### Crystals of space group P6_3/mmc screened for a target maximum zone-centre phonon frequency without LO shift

Which of 12 crystals of space group P6_3/mmc has a maximum zone-centre phonon frequency without LO shift of 446.08 cm⁻¹, within 20.00 cm⁻¹? The maximum zone-centre phonon frequency without LO shift is calculated for one candidate at a time, with PET-OMAD-S in UPET. The following table gives the mean nearest-neighbour distance of the candidates, as obtained in earlier calculations.

```
candidate  mean nearest-neighbour distance (Å)
Ti3Al                                     2.80
Pd                                        2.73
Au                                        2.87
Mg2HgPt                                   2.69
LiCdSn                                    2.93
Zn2Bi                                     2.84
KNa2                                      3.86
Li3Sb                                     2.68
TaBeSi                                    2.30
BaTaTe3                                   2.98
KAuTe                                     3.01
V4InC3                                    2.13
```

Earlier results for crystals of space group P6_3/mmc show that those with a larger mean nearest-neighbour distance mostly have a lower maximum zone-centre phonon frequency without LO shift. This guides the choice of the next candidate.

We begin with Ti3Al, which gives 312.12 cm⁻¹.

Too low. We move to a smaller mean nearest-neighbour distance and take Mg2HgPt, whose mean nearest-neighbour distance is 2.69 Å. The result is 330.50 cm⁻¹.

Since the value lies below the target, TaBeSi follows, with its smaller mean nearest-neighbour distance of 2.30 Å. It yields 735.39 cm⁻¹.

A straight line through the last two results puts the target at a mean nearest-neighbour distance of about 2.58 Å. Of the remaining candidates, Li3Sb comes nearest (2.68 Å), and it gives 423.72 cm⁻¹.

After four runs, the search ends without a match. The results so far, together with the rule that guided the search, place the wanted crystal at a mean nearest-neighbour distance between 2.30 Å and 2.68 Å, yet none of the remaining candidates falls within that interval. The closest result was obtained for Li3Sb, at 423.72 cm⁻¹.